We are given 14 crystals of space group Pa-3 and wish to find one whose maximum zone-centre phonon frequency without LO shift lies within 10 cm⁻¹ of 282 cm⁻¹. The maximum zone-centre phonon frequency without LO shift is computed for a single candidate at a time, with PET-MAD-S 1.6 in UPET. We begin with the volume per atom of each candidate, known from previous calculations and set out below.

| candidate | volume per atom (Å³) |
|---|---|
| GeS2 | 18.007 |
| AuSb2 | 25.704 |
| WAs2 | 19.867 |
| PtBi2 | 25.822 |
| PdSe2 | 20.486 |
| PdSb2 | 23.250 |
| PdS2 | 17.384 |
| CdO2 | 12.461 |
| ZnS2 | 17.470 |
| CdS2 | 21.273 |
| PtP2 | 15.691 |
| SnS2 | 21.216 |
| PtAs2 | 18.195 |
| PdTe2 | 25.289 |

Earlier results for crystals of space group Pa-3 show that those with a larger volume per atom mostly have a lower maximum zone-centre phonon frequency without LO shift. We use this to guide the choice. We begin with WAs2, and its maximum zone-centre phonon frequency without LO shift is found to be 200 cm⁻¹. Too low, so a smaller volume per atom is wanted. We take PtAs2 (18.195 Å³), which yields 279 cm⁻¹. With this result we have found the crystal sought, and the search ends.